At which pressure does the volume per atom of Cu5Ir (R-3m) come to 13.02 Å³, within 0.02 Å³? Runs with PBE in SIESTA were made to find out. The set of settings was fixed in advance at 0, 1.5, 3 and 6 GPa, so runs could be made at these values only.

The first run, at 6 GPa, gave 12.81 Å³. So far the value had been too low. It is known that pressure lowers the volume per atom. On that basis 1.5 GPa was chosen next, and it gave 13.15 Å³. A linear estimate from the last two runs put the target at about 3.2 GPa. The run was made at 3 GPa, the nearest available, and gave 13.03 Å³. The value lay within the tolerance, which ended the search.